Which value of the biaxial strain in the (100) plane gives BaTiO3 (Amm2) the wanted maximum zone-centre phonon frequency without LO shift

Using PBEsol in VASP, we searched for the biaxial strain in the (100) plane at which BaTiO3 (Amm2) has a maximum zone-centre phonon frequency without LO shift of 520.5 cm⁻¹, within 2.0 cm⁻¹. Only -2, -1, 0, +1 and +2 % are available as settings for the runs.

A first calculation at +1 % yields 533.7 cm⁻¹. Too high. The next run, at 0 %, shows which way to go: it gives 520.0 cm⁻¹. This lies within the tolerance, which ends the search after two runs.